Among 11 crystals of three elements, which one has an estimated Vickers hardness close to 5.8 GPa? We accept anything within 0.1 GPa. Each run is a PET-OMAD-S calculation in UPET.

Earlier calculations already give the volume per atom for each candidate. The table shows them.

| candidate | volume per atom (Å³) |
|---|---|
| AlInP2 (P-4m2) | 22.765 |
| Ga3AsP2 (Imm2) | 20.923 |
| Al3InSb4 (R3m) | 30.395 |
| GaAl3N4 (Pm) | 10.697 |
| Ga3As2P (I-4m2) | 21.801 |
| Al6P5N (P31m) | 18.310 |
| AlIn4N5 (R3m) | 14.490 |
| Ga4AsP3 (P-43m) | 20.724 |
| GaIn2P3 (I-4m2) | 23.569 |
| Ga5AsP4 (I-4m2) | 20.600 |
| Si7Ge2C (Cm) | 18.030 |

Among crystals of three elements, earlier results link the two properties. A larger volume per atom mostly comes with a lower estimated Vickers hardness. That guides the next choice.

1. The search begins with Si7Ge2C. Its estimated Vickers hardness is 8.7 GPa.
2. Above target. We go to Ga3As2P, with its larger volume per atom of 21.801 Å³, and get 5.8 GPa.

That result falls inside the tolerance. The search ends here with this crystal, after two runs.